## The formation energy of crystals of space group Imm2 that contain phosphorus: a targeted search

The question addressed here is which of 10 crystals of space group Imm2 that contain phosphorus reaches a formation energy of −0.1143 eV/atom, allowing a deviation of 0.0100 eV/atom. Candidates were calculated singly with MACE-MPA-0+D3(BJ) in MACE.

Earlier calculations provide the mean nearest-neighbour distance for every candidate, as given in the following table.

```json
[
  {"candidate": "AlGa2As2P", "mean nearest-neighbour distance (Å)": 2.410},
  {"candidate": "In5Sb2As2P", "mean nearest-neighbour distance (Å)": 2.643},
  {"candidate": "In3SbAsP", "mean nearest-neighbour distance (Å)": 2.646},
  {"candidate": "GaIn2AsP2", "mean nearest-neighbour distance (Å)": 2.449},
  {"candidate": "P3N5", "mean nearest-neighbour distance (Å)": 1.667},
  {"candidate": "Al3PN2", "mean nearest-neighbour distance (Å)": 1.977},
  {"candidate": "Al3As2P", "mean nearest-neighbour distance (Å)": 2.389},
  {"candidate": "Ga2BP3", "mean nearest-neighbour distance (Å)": 2.111},
  {"candidate": "Al2BP3", "mean nearest-neighbour distance (Å)": 2.114},
  {"candidate": "In2BP3", "mean nearest-neighbour distance (Å)": 2.171}
]
```

Among crystals of space group Imm2 that contain phosphorus, a larger mean nearest-neighbour distance has in earlier results mostly gone together with a higher formation energy, and the search makes use of this. For Al3As2P, the first candidate, the calculated formation energy is −0.4792 eV/atom. To raise the result, a candidate with a larger mean nearest-neighbour distance is needed. In5Sb2As2P, at 2.643 Å, gives −0.1106 eV/atom. This crystal meets the target within the tolerance and is the one sought.